Goal for LaScAl2O6 (Imm2): find the biaxial strain in the (010) plane that gives a band gap of 3.54 eV, to within 0.01 eV. Runs are done in Quantum ESPRESSO 7.5 at the PBEsol level. Runs can be done only at 0, +1.5, +3 and +4.5 %.

Starting at 0 %, the calculation gives 3.72 eV. First run used the outermost setting, and the value was too high. That leaves settings on one side only. Next: +3 %, which gives 3.59 eV. The last two runs, joined by a straight line, put the target near +4.2 %. Next is +4.5 %, the nearest available, with 3.54 eV. Close enough to 3.54 eV. Stopped after three runs.